## BAsO4 (I-4) and biaxial strain in the (110) plane: a step-by-step search for a wanted density

Here we search for the biaxial strain in the (110) plane that brings the density of BAsO4 (I-4) to 3.579 g/cm³, to within 0.007 g/cm³. Each trial is a calculation with PET-MAD-S 1.6+D3(BJ) in UPET. Only 0, +1, +2 and +3 % are available as settings for the runs, and any answer must be chosen from among them.

The first run is made at 0 % and gives a value of 3.673 g/cm³. With a value that is too high, we can use what physics tells us to pick the next setting. In this case stretching a crystal usually lowers its density, which points toward +1 %, and that setting gives 3.625 g/cm³. A straight line through the last two runs reaches the target at about +2.0 %. The nearest setting available is +2 %, and it gives 3.576 g/cm³. This is close enough to 3.579 g/cm³ to count as a match, so no further runs are needed. In total we made three runs.